Which biaxial strain in the (001) plane gives CsAgF3 (I4/mcm) a volume per atom of 17.371 Å³, to within 0.030 Å³? Calculations with PBEsol in Quantum ESPRESSO 7.5 are used to find out. Consider only 0, +0.8, +1.6 and +2.4 %, since runs at any other setting are not possible here.

At 0 %, the calculation yields 17.212 Å³.
The current result is too low. It is known that stretching a crystal usually gives it more volume. The search therefore moves to +0.8 %, which gives 17.382 Å³.
This lies within the tolerance, and the search ends.